The target is a lattice parameter a of 3.809 Å (within 0.002 Å) for CoNiPt2Si2 (R3m). Calculations with r2SCAN in VASP locate the required pressure. Within this study, simulations are restricted to 0, 5, 10 and 20 GPa.

Starting from 5 GPa, the result is 3.791 Å. At this stage the result is too low. It is known that pressure usually shortens the lattice parameters. The search therefore moves to 0 GPa, which yields 3.808 Å. Agreement with the target of 3.809 Å is within the tolerance, which concludes the search after two runs.